Tuning the maximum zone-centre phonon frequency without LO shift of NiS (NiAs type) through the biaxial strain in the (11-20) plane

I looked for the biaxial strain in the (11-20) plane at which NiS (NiAs type) has a maximum zone-centre phonon frequency without LO shift of 284.4 cm⁻¹, within 0.8 cm⁻¹. The runs used PBEsol in VASP 6.6.1. Keep in mind that the settings are limited to -1.2, 0, +1.2 and +2.4 %.

I began with a run at 0 %. It came out at 290.1 cm⁻¹. That is too high. One run doesn't tell which way to go, so I ran a second one at +2.4 %. It gave 279.7 cm⁻¹. Drawing a straight line through the last two points gives about +1.3 %. The closest I could run was +1.2 %, which gave 284.5 cm⁻¹. This lies within the tolerance of the target. The search took three runs.